Finding the biaxial strain in the (0001) plane that gives TiNbCrN3 (P3m1) the mean nearest-neighbour distance we want

We run UPET with PET-OMat-S on TiNbCrN3 (P3m1) and change the biaxial strain in the (0001) plane until the mean nearest-neighbour distance lands on 2.095 Å, within 0.001 Å. We can only run calculations at -3, -2, -1 and 0 %, so those are the settings we have to work with.

Our first try is at 0 %, and it comes out at 2.103 Å.

Right now we are too high. Here the physics helps: stretching a crystal usually moves its atoms apart. That points us to -2 %, which gives 2.089 Å.

A straight line through our last two results says about -1.1 %. We pick -1 %, the setting nearest to it, and get 2.095 Å.

We are within the tolerance now, so we can stop. In total it takes three runs.